### The band gap of ZrO2 (I4_1/amd) as a function of strain along [001] under uniaxial stress

We searched for the strain along [001] under uniaxial stress that brought the band gap of ZrO2 (I4_1/amd) to 4.030 eV, to within 0.010 eV, using LDA calculations in CP2K 2026.2. Only a fixed set of settings was available for the simulations: -1.5, 0, +1.5 and +3 %.

The initial run was made at 0 % and gave 3.880 eV. Too low, and with only one point the direction was unknown. A second run at +3 % gave 4.027 eV. The value was within the tolerance of the target, which ended the search after two runs.